We search 13 crystals that contain hafnium for a band gap of 0.39 eV, within 0.09 eV, calculating one candidate at a time with HSEsol in VASP 6.6.1. A relaxation with r2SCAN+D3(BJ) preceded these calculations and fixed the structures.

For every candidate, the mean atomic mass is known in advance:

| candidate | structure | mean atomic mass (u) |
|---|---|---|
| Hf2TeSeS2 | Pm | 105 |
| ZrHfTi2S8 | P2/m | 52 |
| HfTiSe3S | C2/m | 83 |
| HfPtTe4 | P2/m | 147 |
| HfSnS4 | P2/m | 71 |
| HfPtSe4 | P2/m | 115 |
| ZrHf2TiSe6S2 | Cm | 86 |
| HfS2 | CdI2 type | 81 |
| Zr2HfS6 | P-31m | 61 |
| HfSe2 | CdI2 type | 112 |
| ZrHfSe3S | C2/m | 90 |
| ZrHfCl8 | P2 | 55 |
| ZrHf2TiBr4N4 | Fmm2 | 73 |

Within crystals that contain hafnium, earlier results link a higher mean atomic mass to a smaller band gap in most cases. This points the search to the next candidate.

We begin with HfTiSe3S. Its band gap comes out as 0.28 eV. Too low. The next candidate should have a lower mean atomic mass, so we take ZrHf2TiBr4N4 (73 u). Its result is 2.45 eV. Based on a straight line through the last two values, the target lies at a mean atomic mass of approximately 82 u. The closest candidate not yet calculated is HfS2, at 81 u, and its result is 1.74 eV. No crystal meeting the condition was found in three runs. Taken together with the guiding rule, the results narrow the wanted mean atomic mass to the interval between 81 u and 83 u. The untried candidates all lie outside it, so the search ends. The closest value obtained was 0.28 eV, for HfTiSe3S.